The task is to find the biaxial strain in the (0001) plane that gives W3Mo (R-3m) a Fermi velocity of 7.874 ×10⁵ m/s. The result may differ from the target by 0.010 ×10⁵ m/s. Each run uses r2SCAN in VASP. The available settings are limited to -1, 0, +1 and +2 %.

The first setting tried is +1 %. The calculation gives 8.016 ×10⁵ m/s. This value is too high. One run does not show which way to go. A second run is therefore made at 0 %. It gives 8.112 ×10⁵ m/s.

A straight line through the two latest runs suggests about +2.5 %. The run is made at +2 %, the closest available setting. It gives 7.881 ×10⁵ m/s. This is within the tolerance of the target. The search stops here.